### Searching crystals that contain bromine for a given Young's modulus

We're looking among 17 crystals that contain bromine for one with a Young's modulus of 21 GPa, to within 2 GPa. We work through them one by one, using GFN1-xTB in tblite.

Let's start from what we have: the volume per atom of every candidate, known from earlier calculations.

| candidate | volume per atom (Å³) |
|---|---|
| Ag3BrCl2 (Immm) | 22.85 |
| Ag2BrCl (P4/mmm) | 23.52 |
| CuAg3Br4 (R-3m) | 23.71 |
| Cu3AgBr4 (Pm-3m) | 21.36 |
| Cu2HgBr4 (I-42m) | 28.36 |
| Ag3Br2Cl (P-3m1) | 23.95 |
| CuAg3Br4 (P-43m) | 29.64 |
| Ag4Br3Cl (Pm-3m) | 24.37 |
| Cu4Br3Cl (Pm-3m) | 19.09 |
| CuAg3Br4 (Pm-3m) | 23.93 |
| AgBr (zinc blende) | 31.63 |
| Cu3IBr2 (P-3m1) | 21.50 |
| Ag4BrCl3 (P-43m) | 28.65 |
| CuBr (wurtzite) | 24.53 |
| Ag4Br3Cl (P-43m) | 30.64 |
| NaAg4Br5 (C2/m) | 24.70 |
| CuBr (zinc blende) | 24.50 |

Earlier results for crystals that contain bromine show that those with a larger volume per atom mostly have a lower Young's modulus. We can use that to guide the choice.

First up is CuAg3Br4 (R-3m): 33 GPa. Too high. Next is Cu2HgBr4, whose volume per atom is larger at 28.36 Å³, and it gives 19 GPa. So the search stops here: this crystal is the one, found after two runs.